# Which of the crystals that contain silicon has the wanted formation energy?

Out of 10 crystals that contain silicon, which one has a formation energy of −0.423 eV/atom (within 0.100 eV/atom)? To find out, we calculated the formation energy for the candidates one after the other, using PBE in GPAW 26.7.0. The table below lists the volume per atom of each candidate, taken from earlier calculations.

```
candidate           volume per atom (Å³)
LuInSi2O7 (C2)                     12.71
TiMoSi (P3m1)                      16.08
Hf5Si3 (P6_3/mcm)                  18.63
LiAuSi2B2 (P-3m1)                  13.51
Si3Ge4C (Pm)                       19.28
Si2Ge3Sn5 (Cm)                     28.99
MgZnSiGeO6 (R3)                     9.75
WMoSi2Ge2 (Cmmm)                   14.53
Zn2SiSnO6 (R3)                     10.18
MnSi (zinc blende)                 19.89
```

For crystals that contain silicon, a larger volume per atom usually goes along with a higher formation energy, based on earlier results. This helped us choose the next candidate.

1. For LuInSi2O7, our first candidate, we get a formation energy of −2.653 eV/atom.
2. This is too low, so next we tried a crystal with a larger volume per atom: MnSi, whose volume per atom is 19.89 Å³. It gives 0.731 eV/atom.
3. From a straight line through the last two results, the target lies at a volume per atom of about 17.44 Å³. The nearest candidate left is Hf5Si3, with 18.63 Å³, giving −0.741 eV/atom.
4. Drawing a straight line through the two latest results, we expect the target near a volume per atom of 18.90 Å³. The closest remaining candidate is Si3Ge4C at 19.28 Å³, which gives 0.311 eV/atom.

So the search stops here. To reach the target of −0.423 eV/atom, the volume per atom would need to lie between 18.63 Å³ and 19.28 Å³, judging from our results and the rule behind the search. None of the untried candidates has a volume per atom in that window. The nearest result came from Hf5Si3, at −0.741 eV/atom.